Which of 15 films that contain tungsten has a density of states near the Fermi level of 0.564 states/eV per atom, within 0.030 states/eV per atom? The density of states near the Fermi level is calculated for one candidate at a time with PBEsol in the unnamed code. The table below lists the mean nearest-neighbour distance of each candidate, taken from earlier calculations.

| candidate | crystal structure | film | mean nearest-neighbour distance (Å) |
|---|---|---|---|
| ScWO4(010) | Cmmm | 6.9 Å | 1.97 |
| VW3(010) | Cmmm | 4.4 Å | 2.56 |
| Nb2WCN2(010) | Amm2 | 5.9 Å | 2.10 |
| Nb2W(001) | I4/mmm | 19.4 Å | 2.75 |
| Ta3VW(100) | – | 7 Å, V at the surface | 2.64 |
| WB3(10-10) | R-3m | 6.0 Å | 1.80 |
| Nb2VWO8(010) | Cmm2 | 3.4 Å | 1.94 |
| Ta5Nb2W5Mo3(100) | – | 8 Å, Nb at the surface | 2.60 |
| WP2(010) | C2/m | 4.7 Å | 2.38 |
| TaWSi4(010) | Cmmm | 11.9 Å | 2.56 |
| NbW2CN2(100) | C2 | 12.1 Å | 2.12 |
| Ru2W2SeO7(010) | – | 14 Å, Se at the surface | 2.00 |
| WSiC2(11-20) | P6_3mc | 4.6 Å | 1.86 |
| TaW(010) | P2/m | 6.8 Å | 2.71 |
| NbW2Mo3(100) | C2/m | 9.5 Å | 2.64 |

For films that contain tungsten, earlier results indicate that the density of states near the Fermi level is mostly higher where the mean nearest-neighbour distance is larger. The search uses this to decide which candidate to try. For the first candidate, Ru2W2SeO7(010), the calculation gives 0.461 states/eV per atom. To bring the value up, the next candidate should have a larger mean nearest-neighbour distance. The choice is Nb2WCN2(010), at 2.10 Å, which gives 0.522 states/eV per atom. The last two results, joined by a straight line, meet the target at a mean nearest-neighbour distance of about 2.17 Å. Of the remaining crystals, NbW2CN2(100) (2.12 Å) is closest. It gives 0.350 states/eV per atom. With NbW2CN2(100), the result moved away from the target instead of toward it. The mean nearest-neighbour distance is a useful guide but not a complete one, and the search continues. To bring the value up, the next candidate should have a larger mean nearest-neighbour distance. The choice is WP2(010), at 2.38 Å, which gives 0.584 states/eV per atom. The search is complete after four runs, because this crystal matches the target within the tolerance.